Our question is which of 8 crystals of space group Pmc2_1 has a band gap of 0.184 eV, allowing a tolerance of 0.040 eV. We calculate the band gap with LDA in GPAW, one candidate after another. The structures used here were not relaxed with the same method but had been relaxed beforehand with r2SCAN. For each candidate the mean atomic mass is known in advance, as the following table shows.

| candidate | mean atomic mass (u) |
|---|---|
| CdTiO3 | 41.7 |
| Ga2PN | 46.1 |
| GaInSbAs | 95.3 |
| B2PN | 16.7 |
| In2PN | 68.7 |
| NiPdSi2 | 55.3 |
| HfSiC2 | 57.6 |
| Al2PN | 24.7 |

Earlier results for crystals of space group Pmc2_1 show that those with a higher mean atomic mass mostly have a smaller band gap, and we can use this to guide our choice.

A first calculation for NiPdSi2 gives 0.000 eV. That falls short of the target, so we move to a lower mean atomic mass and calculate Ga2PN (46.1 u). The result is 0.182 eV. So this is the crystal we were looking for, with a result close enough to 0.184 eV. The search took two runs.